Among 8 crystals of space group Cmcm, we look for one whose volume per atom equals 21.4 Å³ to within 0.5 Å³. The volume per atom is calculated with PBE in CP2K, one candidate after another. As a guide, the following table gives the known mean atomic mass of each candidate.

| candidate | mean atomic mass (u) |
|---|---|
| LiBi2 | 141.63 |
| Ga2Tl2Te3S | 120.38 |
| ZrTlCuS3 | 75.89 |
| LiZrCuS3 | 42.98 |
| ZrSi | 59.65 |
| YRe2SiB | 100.04 |
| Au2PbP2 | 132.62 |
| NbP | 61.94 |

Our choice is guided by earlier results for crystals of space group Cmcm, in which a higher mean atomic mass mostly went along with a larger volume per atom.

1. Beginning with YRe2SiB, we find a volume per atom of 16.1 Å³.
2. To raise the result, a candidate with a higher mean atomic mass is selected: Au2PbP2 (132.62 u), giving 21.7 Å³.

This crystal thus meets the target of 21.4 Å³ within the tolerance, and the search is complete after two runs.